Task: find the pressure at which the lattice parameter a of Ag2I3 (R-3c) reaches 7.16 Å, within 0.02 Å. Each trial is a PET-MAD-S 1.6 calculation in UPET. Runs can only be set up at the following settings: 0, 1.5, 3 and 4.5 GPa.

The first run, at 0 GPa, gives 7.38 Å. So far the result is too high, and it is known that pressure usually shortens the lattice parameters. The search therefore continues with 1.5 GPa and obtains 7.27 Å. Next, a linear estimate from the last two runs gives about 3.0 GPa, so the run is made at 3 GPa. It gives 7.15 Å. The target of 7.16 Å is now met within the tolerance, and the search is complete.